This section finds the pressure that gives MgTe (P4_2/mnm) a minimum direct gap of 3.418 eV, within 0.007 eV. All runs used HSE06 as implemented in the unnamed code. Before these calculations, the structures were relaxed with r2SCAN. Only 0, 0.5, 1 and 1.5 GPa are available as settings for the runs.

We started at 0 GPa. This gives 3.275 eV. The first run, at one end of the range of settings, gave a value below the target. All remaining settings lay on one side of it. We therefore ran 1 GPa next, which gave 3.376 eV. A straight line through the last two runs points to about 1.42 GPa. The run at 1.5 GPa, the nearest setting, gives 3.420 eV. The target was 3.418 eV, and this result is within the tolerance. The search ended after three runs.

Each run from the steps above is given in the table below, in the order performed.

| pressure (GPa) | minimum direct gap (eV) |
|---|---|
| 0 | 3.275 |
| 1 | 3.376 |
| 1.5 | 3.420 |